Which of 16 crystals that contain barium has a formation energy of −2.42 eV/atom, within 0.10 eV/atom? Candidates are calculated one by one, using PBEsol in GPAW 26.7.0.

For each candidate, the volume per atom from previous calculations is tabulated below.

```
candidate      structure  volume per atom (Å³)
BaIn2AgPd           I4mm                 24.94
BaIn2AuGe           I4mm                 25.16
BaIn2AgRh           I4mm                 24.54
BaSnB2O6             R-3                 12.88
BaBiO3               R-3                 16.42
BaNbMnP2           I-4m2                 20.14
Ba2HgBi2            Ibam                 38.77
BaMgGe      half-Heusler                 31.75
BaSr2O3            P-3m1                 18.21
Ba2TaRuO6          Fm-3m                 13.10
BaSrF4            P4/nmm                 17.70
Ba2SnS3            P-3m1                 29.33
Ba2Ge3              Imm2                 31.09
BaCoO3          P6_3/mmc                 12.89
BaCa2Sb2           P-3m1                 37.67
Ba3Ti2NbO9          Cmmm                 12.95
```

Earlier results for crystals that contain barium show that those with a larger volume per atom mostly have a higher formation energy. This guides the choice of candidates.

The first candidate is BaMgGe, with a formation energy of −0.36 eV/atom.

Being too high, this points towards a smaller volume per atom. The candidate BaBiO3, with a volume per atom of 16.42 Å³, gives −1.89 eV/atom.

Since the value is too high, the search moves to a smaller volume per atom and takes BaSnB2O6 (12.88 Å³), which yields −2.46 eV/atom.

This crystal fits the target, and the search stops here.